Calculations with rev-vdW-DF2, performed in CP2K, were used to establish at which biaxial strain in the (0001) plane the strain normal to the plane of LaCuO2 (R-3m) came to 0.904 % within a tolerance of 0.200 %. Only the settings -2.4, -1.2, +1.2 and +2.4 % were accessible to the calculations.

The search began at -2.4 %, where the result was 1.881 %. The current value was too high, and because a crystal that is stretched in a plane usually gets thinner across it, the search turned to the side this implied. At -1.2 % the result was 0.892 %.

As this was within the tolerance, the search stopped at that point. Interpolation between the runs indicated that exactly 0.904 % would be reached at about -1.21 %.